### Finding a target ionisation energy among films with (11-20) faces

Among 16 films with (11-20) faces, I looked for one with an ionisation energy of 4.82 eV to within 0.10 eV, running HSE06@PBE in GPAW on one candidate after the other. The crystal structures were relaxed with r2SCAN beforehand, and these calculations use those geometries.

Earlier calculations give the band gap for every candidate, listed below.

| candidate | crystal structure | film | band gap (eV) |
|---|---|---|---|
| CsLuS2(11-20) | R-3m | 8.1 Å | 3.437 |
| Li2S(11-20) | P6_3/mmc | 5.8 Å | 3.948 |
| NaTaN2(11-20) | R-3m | 6.2 Å | 2.673 |
| GaAgO2(11-20) | R-3m | 6.0 Å | 2.084 |
| AlInSbP(11-20) | R3m | 6.5 Å | 0.993 |
| MgGeN2(11-20) | R3m | 8.0 Å | 1.881 |
| KIO3(11-20) | R3m | 6.2 Å | 4.776 |
| GaAlP2(11-20) | P3m1 | 3.8 Å | 2.890 |
| Cs2PtC2(11-20) | P-3m1 | 11.5 Å | 1.563 |
| MgPbSe2(11-20) | R-3m | 6.1 Å | 0.808 |
| Si4GeSn(11-20) | P3m1 | 6.1 Å, H-capped | 2.081 |
| CsAsF6(11-20) | R-3 | 7.4 Å | 8.315 |
| MgBe2As2(11-20) | P-3m1 | 7.5 Å | 1.728 |
| GaAlAs2(11-20) | R3m | 6.0 Å | 0.941 |
| GeTe(11-20) | R3m | 8.4 Å | 1.049 |
| MgZnO2(11-20) | P-6m2 | 5.2 Å | 2.977 |

The choice follows a trend seen in earlier results for films with (11-20) faces: those with a larger band gap mostly have a higher ionisation energy as well.

First up is AlInSbP(11-20). Its ionisation energy comes out at 5.44 eV. The last result lies above the target. Going to a smaller band gap, the choice is MgPbSe2(11-20) with 0.808 eV, giving 4.76 eV. With this result inside the tolerance, the search is complete after two runs.